The question addressed here is which of 8 crystals of three elements reaches a minimum direct gap of 2.87 eV, with a tolerance of 0.06 eV. It is answered by calculating the minimum direct gap with optPBE-vdW in VASP, candidate by candidate. For each candidate, the mean nearest-neighbour distance is available from earlier work and appears in the table below.

```json
[
  {"candidate": "CdTiO3", "structure": "I4/mcm", "mean nearest-neighbour distance (Å)": 2.0504},
  {"candidate": "AlB2N3", "structure": "P3m1", "mean nearest-neighbour distance (Å)": 1.6022},
  {"candidate": "YCO", "structure": "C2/m", "mean nearest-neighbour distance (Å)": 1.9227},
  {"candidate": "KInO2", "structure": "R-3m", "mean nearest-neighbour distance (Å)": 2.2957},
  {"candidate": "CdCN2", "structure": "R-3m", "mean nearest-neighbour distance (Å)": 1.5302},
  {"candidate": "ZnGeO3", "structure": "R-3", "mean nearest-neighbour distance (Å)": 1.9268},
  {"candidate": "SnPb3O6", "structure": "R3", "mean nearest-neighbour distance (Å)": 2.1741},
  {"candidate": "LuCuO2", "structure": "R-3m", "mean nearest-neighbour distance (Å)": 1.9506}
]
```

Previous results for crystals of three elements suggest that the minimum direct gap is mostly smaller when the mean nearest-neighbour distance is larger, and the candidates are chosen accordingly.

1. The search begins with CdTiO3, for which the calculated minimum direct gap is 1.74 eV.
2. With the value too low, YCO is chosen next for its smaller mean nearest-neighbour distance of 1.9227 Å. The calculation returns 3.16 eV.
3. From the last two results, a linear estimate suggests a mean nearest-neighbour distance of about 1.9488 Å. The nearest candidate still available is LuCuO2, with a mean nearest-neighbour distance of 1.9506 Å. It returns 2.90 eV.

This is close enough to the target of 2.87 eV, and the search concludes with this crystal after three runs.